Among 14 point defects in crystals that contain antimony, we look for one with a defect formation energy of 0.77 eV, to within 0.08 eV. Calculations use PBE in GPAW, one candidate per run.

The candidates and their outward shift of the neighbours, as found in earlier calculations, are these:

| candidate | crystal structure | defect | mean outward shift of neighbours (Å) |
|---|---|---|---|
| Ti4InSbC2 | P-6m2 | Ti-on-Sb antisite, cell of 32 atoms | 0.01 |
| SnSb2Te4 | – | Sb-on-Sn antisite, sheet, cell of 28 atoms | -0.03 |
| Ga4SbAs3 | P-43m | Ga-on-As antisite, cell of 32 atoms | -0.01 |
| B4SbP3 | P-43m | B vacancy, cell of 31 atoms | -0.07 |
| GeSb2Te4 | – | Sb-on-Te antisite (next to 3 Ge and 3 Sb), sheet, cell of 28 atoms | -0.06 |
| GaInSbAs | R3m | Ga-on-In antisite, cell of 28 atoms | -0.13 |
| Ga3InSb2As2 | Amm2 | Ga vacancy (site 1 of 2), cell of 31 atoms | -0.25 |
| GeSb2Te3Se | – | Ge-on-Se antisite, sheet, cell of 28 atoms | -0.09 |
| AlSb | zinc blende | Al vacancy, cell of 31 atoms | -0.20 |
| Mn2CoCuSb2 | R3m | Co vacancy, cell of 23 atoms | -0.04 |
| GaInSb2 | R3m | Ga vacancy, cell of 27 atoms | -0.29 |
| Ga2InSb3 | P3m1 | Sb vacancy (next to 3 Ga and 1 In), cell of 23 atoms | -0.25 |
| Al3Ga3SbAs5 | P3m1 | Al vacancy (site 2 of 3), cell of 35 atoms | -0.20 |
| GeSb2Te2Se2 | – | Se vacancy (6-fold site), sheet, cell of 27 atoms | -0.01 |

Earlier results for point defects in crystals that contain antimony point to a trend. A larger outward shift of the neighbours mostly comes with a lower defect formation energy, so we pick candidates accordingly.

The first candidate is the Ge-on-Se antisite in GeSb2Te3Se, with a defect formation energy of 1.60 eV. That result is too high, so a crystal with a larger outward shift of the neighbours comes next: the Ga-on-As antisite in Ga4SbAs3, whose outward shift of the neighbours is -0.01 Å. It gives 1.67 eV. The result for the Ga-on-As antisite in Ga4SbAs3 moved away from the target, against the rule of thumb, so the outward shift of the neighbours is not all that counts. The search goes on. Since the value exceeds the target, the search moves to a larger outward shift of the neighbours and takes the Ti-on-Sb antisite in Ti4InSbC2 (0.01 Å). Its result is 0.80 eV. This is the crystal we were looking for, so the search ends here.